This section looks for the pressure that gives CoGe (P2_13) a minimum optical phonon frequency of 150.7 cm⁻¹, allowing a tolerance of 0.5 cm⁻¹. The calculations were carried out with r2SCAN in GPAW. In practice, runs were possible at the following settings and no others: 0, 2, 4, 6 and 8 GPa.

I started at 0 GPa, which gives 145.2 cm⁻¹. The first run used the setting at one end of the available range, and the value it gave was too low. This meant that only the settings on one side of it were left to try, so the next run used 2 GPa, which gave 147.9 cm⁻¹. The last two runs, joined by a straight line, point to about 4.1 GPa. At 4 GPa, the closest setting to that, the value is 150.4 cm⁻¹. This is close enough to 150.7 cm⁻¹ to meet the tolerance, and so the search ended.